## Tuning the mean nearest-neighbour distance of Al (fcc) by biaxial strain in the (001) plane

At which biaxial strain in the (001) plane does the mean nearest-neighbour distance of Al (fcc) reach 2.824 Å, within 0.002 Å? We answer this with calculations using r2SCAN in VASP 6.6.1. Only the following settings can be used in a run: -1, 0, +1 and +2 %.

We start at +1 %. The result is 2.829 Å. At this point the result is too high. It is known that stretching a crystal usually moves its atoms apart. Applying this, the next setting is 0 %, and the run gives 2.821 Å. No available setting meets the tolerance. The settings 0 % and +1 % are neighbours, and the target of 2.824 Å falls between their results. Of these, 0 % comes closest, with 2.821 Å. Linear interpolation between them places the target at about +0.4 %.